Locating a target band gap among crystals that contain phosphorus

Which of 11 crystals that contain phosphorus has a band gap of 0.8 eV, within 0.2 eV? We answer this by calculating candidates one by one with HLE16 in VASP 6.6.1. The crystal structures had been relaxed beforehand with HSE06. The candidates and their known mean atomic mass are these:

| candidate | structure | mean atomic mass (u) |
|---|---|---|
| SrZn2P2 | P-3m1 | 56.1 |
| GaInAsP | Pmm2 | 72.6 |
| Al3Ga3Sb2As3P | Cm | 65.8 |
| Ba4P2O | Cmce | 89.6 |
| AlGaAsP | Pmm2 | 50.7 |
| Li6PBrO5 | F-43m | 17.9 |
| GaBAsP | Pmm2 | 46.6 |
| Li6PClO5 | F-43m | 14.5 |
| Li6PIO5 | F-43m | 21.5 |
| B8SbAsP6 | Amm2 | 29.3 |
| B4AsP3 | I-42m | 26.4 |

In earlier results for crystals that contain phosphorus, the mean atomic mass and the band gap mostly move in opposite directions, those with a higher mean atomic mass having a smaller band gap. We follow this trend in choosing.

1. Starting with Li6PBrO5, we obtain 6.8 eV.
2. Since the result is too high, we move to GaInAsP, whose mean atomic mass of 72.6 u is higher. Its result is 0.7 eV.

This is the crystal we wanted, and the search ended after two runs.